Which of 16 films that contain phosphorus has an electron affinity of 3.71 eV, within 0.06 eV? To find out, I calculated the electron affinity with PBE+D3 in GPAW for one candidate after another. The structures used here had already been relaxed with PBEsol.

The table below lists the band gap of each candidate, taken from earlier calculations.

| candidate | crystal structure | film | band gap (eV) |
|---|---|---|---|
| AlGa2As2P(100) | I-4m2 | 7.9 Å | 1.1 |
| AlGa2P3(100) | I-4m2 | 5.8 Å | 0.4 |
| GaIn2P3(11-20) | P3m1 | 4.1 Å | 1.9 |
| Al3Ga2As3P2(010) | Cm | 4.0 Å | 1.9 |
| ZnSnP2(110) | I-42d | 7.9 Å | 0.7 |
| Ga5AsP4(010) | Cm | 7.8 Å | 1.2 |
| AlGa2SbP2(11-20) | P3m1 | 6.0 Å | 0.2 |
| AlGaInP3(11-20) | P3m1 | 5.9 Å | 0.6 |
| AlGaPN(010) | Cm | 3.5 Å | 2.7 |
| In2SbP(11-20) | R3m | 8.8 Å | 0.9 |
| Al2GaP3(010) | – | 12 Å, P at the surface | 1.3 |
| GaInBP3(11-20) | P3m1 | 7.5 Å | 0.9 |
| GaInP2(11-20) | P3m1 | 4.0 Å | 1.9 |
| Ga3As2P(100) | Imm2 | 7.9 Å | 1.1 |
| AlP(11-20) | wurtzite | 5.8 Å | 1.3 |
| BeSiP2(11-20) | R3m | 10.8 Å | 0.2 |

The choice of candidates follows earlier results for films that contain phosphorus: there, those whose band gap is larger mostly have an electron affinity that is smaller.

I started with Ga5AsP4(010), whose electron affinity came out as 4.12 eV. Since the result was too high, the next candidate needed a larger band gap. I chose Al3Ga2As3P2(010), with 1.9 eV, and got 3.72 eV. This crystal is the one I was looking for, so the search ends here.